## Searching crystals of three elements for a target maximum zone-centre phonon frequency without LO shift

Which of 15 crystals of three elements has a maximum zone-centre phonon frequency without LO shift of 146 cm⁻¹, within 20 cm⁻¹? Each candidate is calculated in turn. The calculations use PET-OMAD-S in UPET 0.3.1.

The mean atomic mass of every candidate is already known. It is listed below.

| candidate | structure | mean atomic mass (u) |
|---|---|---|
| Ag3Hg3Sn2 | Pmm2 | 145.35 |
| Ti2SiC | Imm2 | 33.96 |
| CaGa2As2 | R-3m | 65.87 |
| NaInO2 | R-3m | 42.45 |
| SnPbSe2 | P4/nmm | 120.96 |
| GaIn5P6 | P31m | 69.14 |
| BaCaSi4 | P2/m | 48.29 |
| NaLuC4 | Cm | 41.00 |
| LaOF | R-3m | 57.97 |
| Li3MgTl4 | P-4m2 | 107.83 |
| TiWO4 | I-4m2 | 49.28 |
| Ta2CuRu | P4mm | 131.63 |
| GaInP2 | P-4m2 | 61.62 |
| CuScO2 | P6_3/mmc | 35.12 |
| Zn6As3P | R-3m | 64.80 |

Earlier results cover crystals of three elements. In them, a lower maximum zone-centre phonon frequency without LO shift usually accompanies a higher mean atomic mass. That trend guides which candidate comes next.

The opening candidate is NaInO2, with a result of 465 cm⁻¹. Too high. The next pick is GaIn5P6, whose mean atomic mass is higher, at 69.14 u. The result is 342 cm⁻¹. The last two results suggest, on a straight line, a mean atomic mass of about 111.67 u. The nearest candidate still open is Li3MgTl4 (107.83 u). Its result is 282 cm⁻¹. This lies above the target. The search moves to a higher mean atomic mass. The candidate is SnPbSe2 (120.96 u), and it gives 127 cm⁻¹. It matches the target of 146 cm⁻¹. The search stops after four runs.